The goal here is to find, among 12 crystals of space group P1, one with a Debye temperature of 240.9 K, within 10.0 K. Candidates were calculated one after another with PBEsol in the unnamed plane-wave code.

Earlier calculations give the following values of mean nearest-neighbour distance for the candidates.

```
candidate	mean nearest-neighbour distance (Å)
AlInCu2SeS3	2.311
Sc7Ga5Ge6O30	1.851
ZrHf2Si3N8	1.804
Zn3Be2CdTe6	2.510
Al2Ga3InAs2N4	2.038
Ta3VO10	1.838
AlGaCu2SeS3	2.284
ZnAg2GeTe2Se2	2.515
AlTlCu2SeS3	2.321
Si2GeSnO8	1.683
Pb2BiSb3S6O6	2.226
Si8GeSn	2.379
```

For crystals of space group P1, previous calculations suggest a simple rule: where the mean nearest-neighbour distance is larger, the Debye temperature is mostly lower. The next candidate is picked accordingly.

The search begins with Sc7Ga5Ge6O30, which gives 530.5 K. The result lies above the target. We therefore moved to a larger mean nearest-neighbour distance and tried ZnAg2GeTe2Se2 (2.515 Å), which gives 191.2 K. The last two results, joined by a straight line, suggest a mean nearest-neighbour distance of about 2.418 Å. The nearest candidate still available is Si8GeSn at 2.379 Å. It gives 490.4 K. A straight-line estimate through the last two results lands at a mean nearest-neighbour distance of about 2.492 Å. Since Zn3Be2CdTe6, at 2.510 Å, is closest among the rest, it was run next and gave 236.9 K. This crystal meets the target of 240.9 K and is the one we wanted. The search took four runs.